### The biaxial strain in the (001) plane at which CoNiSb6 (C2/m) attains a chosen in-plane stress

We next determine the biaxial strain in the (001) plane that gives CoNiSb6 (C2/m) an in-plane stress of 2.94 GPa, within 0.30 GPa, through a series of PET-OMat-S calculations in UPET 0.3.1. Runs are available at -2, -1, +1 and +2 % and at no other settings.

A first run at -2 % returns -3.27 GPa.

The value so far is too low. Since more stretching needs more tensile stress, the next run moved to +1 %, which gave 1.44 GPa.

From a straight line through the last pair of results, the target should be reached near +2.0 %. The nearest setting available to us is +2 %, and it yields 2.77 GPa.

This is within the tolerance of the target value, so the search ends here after three runs.